# Finding the pressure that gives Ti2TaCu3 (P3m1) a chosen density of states near the Fermi level

At which pressure does the density of states near the Fermi level of Ti2TaCu3 (P3m1) reach 1.003 states/eV per atom within 0.008 states/eV per atom? Determined by calculations with PBEsol in GPAW 26.7.0. Only the settings 0, 5, 10 and 15 GPa are available for runs.

Starting at 0 GPa, the result is 1.070 states/eV per atom. The first run used the extreme setting, and its value was too high, so only settings on one side remain. Next is 5 GPa, giving 1.028 states/eV per atom. A straight line through the last two results points to about 8.0 GPa. The nearest setting, 10 GPa, gives 0.986 states/eV per atom. No setting meets the target of 1.003 states/eV per atom. The neighbouring settings 5 GPa and 10 GPa bracket it, but neither is within tolerance. Closest is 10 GPa with 0.986 states/eV per atom. A linear interpolation reaches the target at about 8.0 GPa.